The aim is to find, among 14 films that contain nitrogen, a crystal whose ionisation energy is 6.70 eV to within 0.20 eV. Candidates are calculated one after another using PBEsol in Quantum ESPRESSO.

Previous calculations give the following band gaps for the candidates.

```
candidate	crystal structure	film	band gap (eV)
Al3P2N(11-20)	P3m1	3.6 Å	1.78
LiSiNO(100)	Pca2_1	7.8 Å	3.55
GaAlN2(100)	P-4m2	4.7 Å	1.37
YScAlN3(11-20)	P3m1	9.5 Å	0.91
In3AsPN(11-20)	P3m1	4.0 Å	1.55
Sc2AlGaN4(11-20)	P3m1	6.6 Å	2.24
Ca3AsN(001)	Pnma	6.7 Å	0.58
Hf2N2O(001)	C2/c	4.8 Å	0.49
Al2BN3(10-10)	–	8 Å, B at the surface	3.30
AlNO4(100)	P2_1	11.6 Å	1.88
ScGaN2(11-20)	R3m	5.0 Å	1.19
Ga3AsPN(010)	Cm	7.3 Å	1.51
Na3PN2O6(010)	Imm2	10.5 Å	2.38
NaLiH4N2(010)	Fdd2	6.3 Å	2.25
```

For films that contain nitrogen, previous results indicate that the ionisation energy is mostly higher where the band gap is larger. The choice of candidates is guided accordingly.

The first result, for In3AsPN(11-20), is 5.39 eV.

Being too low, the last result points to a larger band gap. Na3PN2O6(010), with 2.38 eV, is calculated next and gives 5.29 eV.

The value for Na3PN2O6(010) runs counter to the rule of thumb, moving away from the target. Band gap is therefore not the sole guide, and further candidates are considered. Since the value falls short of the target, the next candidate has a larger band gap. This is Al2BN3(10-10) (3.30 eV), which yields 6.51 eV.

This crystal therefore meets the requirement, and the search concludes after three runs.